We require the pressure that brings the change in volume per atom of InSi (I-4m2) to −2.7 % (tolerance 0.1 %). Runs were made with VASP 6.6.1 at the PBEsol level. For this study, calculations are possible at 0.5, 1, 1.5 and 2 GPa and at no other setting.

Starting at 1.5 GPa, the value obtained is −2.1 %. This is too high, and a single run does not show which way to go, so a second run was made at 2 GPa. It gives −2.7 %. That lies within tolerance, and no further runs are needed.